This search aims to find the strain along [110] under uniaxial stress at which ScN (rock salt) attains a mean nearest-neighbour distance of 2.204 Å, to within 0.001 Å, using LDA calculations in CP2K 2026.2. Runs were possible at 0, +0.8, +1.6 and +2.4 % and at no other settings, which limits the question to these points.

At 0 %, the initial run gives 2.215 Å. With the first run at a limit of the range and its value too high, the search could move in one direction only. It turned next to +1.6 %, and the result was 2.208 Å. The straight line through the two latest points crosses the target at about +2.51 %, and the nearest available setting, +2.4 %, yields 2.204 Å. At +2.4 %, the value of 2.204 Å satisfies the target of 2.204 Å, which completes the search in three runs.